**Finding the biaxial strain in the (0001) plane that gives Mo6PbS8 (R-3) a target in-plane stress**

The goal is an in-plane stress of 1.36 GPa, within 0.30 GPa, for Mo6PbS8 (R-3), and the setting we vary is the biaxial strain in the (0001) plane. All runs use SevenNet-0 in SevenNet. Runs are only possible at the following settings: -3, -1.5, +1.5 and +3 %.

Starting from -1.5 %, the result is -1.42 GPa. Our current value is too low. Physics points the way here: more stretching needs more tensile stress. Following that, we moved to +1.5 % and obtained 1.24 GPa. This lies within the tolerance of the target, so the search ends here, after two runs.